At which biaxial strain in the (001) plane does the maximum zone-centre phonon frequency without LO shift of HfSnO4 (Cmmm) reach 762.0 cm⁻¹, within 2.0 cm⁻¹? You answer this with PBEsol calculations in VASP. You can run the calculation only at -2.25, -1.5, -0.75 and 0 %.

A first calculation at -1.5 % gives 788.1 cm⁻¹. The value is above the target. A single run gives no direction, so you try -2.25 % next and get 801.6 cm⁻¹. From a linear estimate, the target lies at about -0.05 %. You run the nearest setting, 0 %, which gives 761.8 cm⁻¹. That meets the target within the tolerance. The search ends here, after three runs.